Take ZrHfTi2O8 (Pm). We change its strain along [010] under uniaxial stress until the effective electron mass is 1.70 mₑ, within 0.02 mₑ. The calculations are PBEsol, done in SIESTA 5.4.2. There are runs at -0.75, 0, +0.75 and +1.5 %. Those are the only settings we can use.

Start with 0 %. The value comes out at 1.57 mₑ. We are below the target. To learn which way to move, we run at +1.5 %. The result is 1.24 mₑ. A linear estimate from the last two points puts the target near -0.59 %. We run at -0.75 %, the closest available setting. That gives 1.70 mₑ. This is close enough to 1.70 mₑ. We are done, after three runs.